# Target volume per atom of In4P3N (R3m): scan over strain along [1-100] under uniaxial stress

The task was to find the strain along [1-100] under uniaxial stress at which the volume per atom of In4P3N (R3m) reached 24.180 Å³, within 0.010 Å³. This was answered with calculations using GFN1-xTB in tblite 0.8.0. Runs could be carried out only at -3, -2, -1 and 0 %.

We started at 0 %, which gave 24.356 Å³. So far the value had been too high. It is established that stretching a crystal usually gives it more volume, so -2 % was chosen for the next run, and it gave 24.177 Å³. With this result inside the tolerance, the search was complete after two runs. An interpolation between the runs gave about -1.97 % as the setting for exactly 24.180 Å³.